This search varies the biaxial strain in the (001) plane for In2PtBi2 (C2/c). The target is a density of 10.465 g/cm³, give or take 0.010 g/cm³. The calculations use PBE in Quantum ESPRESSO. We can run at 0, +1.2, +2.4 and +3.6 %. No other settings are possible.

A run at +2.4 % comes first. It gives 10.387 g/cm³.

The value so far is too low. We know that stretching a crystal usually lowers its density. This points to +1.2 % as the next setting. It gives 10.461 g/cm³. This is close enough to the target of 10.465 g/cm³. The search is complete.